Crystals of space group P4mm screened for a target formation energy

Task: among 10 crystals of space group P4mm, find one with a formation energy of −1.83 eV/atom ± 0.07 eV/atom. Candidates are calculated one by one with SevenNet-l3i5 in SevenNet 0.13.0. Earlier calculations give the mean nearest-neighbour distance of all candidates. They are collected in the following table.

<table>
<tr><th>candidate</th><th>mean nearest-neighbour distance (Å)</th></tr>
<tr><td>Ba3ZrTi2Se9</td><td>2.725</td></tr>
<tr><td>ScVSi2S2</td><td>2.567</td></tr>
<tr><td>TaNb2Ru2W</td><td>2.746</td></tr>
<tr><td>Mg2ZnGeO4</td><td>2.100</td></tr>
<tr><td>Zn2Ni2AsP</td><td>2.421</td></tr>
<tr><td>TiPbSO2</td><td>2.150</td></tr>
<tr><td>SrZrCu4Si4</td><td>2.483</td></tr>
<tr><td>WMoSi3Ge</td><td>2.618</td></tr>
<tr><td>MnCdFePb</td><td>2.838</td></tr>
<tr><td>VSi2BiS2</td><td>2.576</td></tr>
</table>

Earlier results for crystals of space group P4mm show that those with a larger mean nearest-neighbour distance mostly have a higher formation energy. This trend, which holds for crystals of space group P4mm, was used to guide the choice.

Starting with SrZrCu4Si4, a formation energy of −0.35 eV/atom is obtained. Above target, hence a candidate with a smaller mean nearest-neighbour distance: TiPbSO2 (mean nearest-neighbour distance 2.150 Å) gives −1.85 eV/atom. This result meets the target of −1.83 eV/atom, so the crystal sought has been found, after two runs.